Target: a lattice parameter c of 7.7861 Å for Rb2AgPO4 (P2_1/m), within 0.0100 Å. Variable: pressure. Method: PET-MAD-S 1.6 in UPET. Only the following settings are available: 0, 3, 6 and 9 GPa.

At 0 GPa, the first run gives 7.8671 Å. Because pressure usually shortens the lattice parameters and the current value is too high, the next setting to try is 3 GPa. This yields 7.7824 Å. The tolerance is met. The search stops here.